# A crystal with the chosen effective hole mass among crystals of four elements

Of 11 crystals of four elements, I want the one whose effective hole mass is 1.14 mₑ, within 0.04 mₑ. Calculations with PBEsol in GPAW 26.7.0 are done for one candidate at a time.

The following table shows the band gap of the candidates, as obtained in earlier calculations.

| candidate | band gap (eV) |
|---|---|
| ScAg2BiS4 (P2/m) | 0.524 |
| Cs2NaSbCl6 (Fm-3m) | 2.962 |
| MgHfAl2O6 (R32) | 3.722 |
| CsRbPb2F6 (P4/mmm) | 2.612 |
| AlGa3Ag4Se8 (C2) | 0.423 |
| Mg3Hg3Se2S4 (Cm) | 0.434 |
| Al3SbAsP (Imm2) | 1.019 |
| HfTiPb2S6 (Amm2) | 0.480 |
| Cd2PbSeS2 (P3m1) | 1.123 |
| LaLu2YO6 (Pmn2_1) | 4.412 |
| LiBePS4 (I-4) | 2.581 |

Among crystals of four elements, the band gap and the effective hole mass have mostly risen together in earlier results: where the band gap is larger, the effective hole mass is usually larger. The search uses this as a guide.

CsRbPb2F6 is calculated first and gives 0.34 mₑ.

Below target. The next choice is MgHfAl2O6, with a larger band gap of 3.722 eV, giving 0.80 mₑ.

That is too low, so the next candidate should have a larger band gap: LaLu2YO6, with 4.412 eV. It gives 1.12 mₑ.

This is the crystal that was looked for, so the search ends here.